Finding the biaxial strain in the (0001) plane that gives HfSeS (P3m1) a target volume per atom

I look for the biaxial strain in the (0001) plane at which the volume per atom of HfSeS (P3m1) comes to 24.2 Å³, within 0.1 Å³, using rev-vdW-DF2 in CP2K. I can give results for -3, -1.5, 0, +1.5 and +3 % only, since these are the settings at which runs are possible.

I start at 0 %, which gives 23.6 Å³. The last result was too low. Since stretching a crystal usually gives it more volume, the target lies toward +1.5 %, and that run gave 24.1 Å³. That is close enough to the target of 24.2 Å³, and the search ends here.